### Finding the biaxial strain in the (001) plane at which GeSnO4 (P2/c) reaches a target volume per atom

At what biaxial strain in the (001) plane is the volume per atom of GeSnO4 (P2/c) 10.62 Å³, to within 0.03 Å³? We find out with PBE calculations in VASP. Runs are possible only at -2, -1, 0, +1 and +2 %.

Starting at 0 %, the calculation returns 10.90 Å³. The value so far is too high. Since stretching a crystal usually gives it more volume, the next run uses -2 %. It gives 10.64 Å³. That is within the tolerance. The search ends after two runs.